The task is to find the biaxial strain in the (001) plane at which In5AgS8 (F-43m) has a volume per atom of 23.893 Å³, within 0.010 Å³. The calculations are carried out with SevenNet-0 in SevenNet 0.13.0. The runs are restricted to -1, 0, +1 and +2 %, and no other settings can be used.

A first run at 0 % yields 23.732 Å³. Our value is too low. It is known that stretching a crystal usually gives it more volume, so the search continues with +1 %. This gives 23.815 Å³.

A straight line through the last two runs reaches the target at about +1.9 %. The nearest available setting is +2 %, which gives 23.887 Å³. This is within the tolerance, so the search stops here.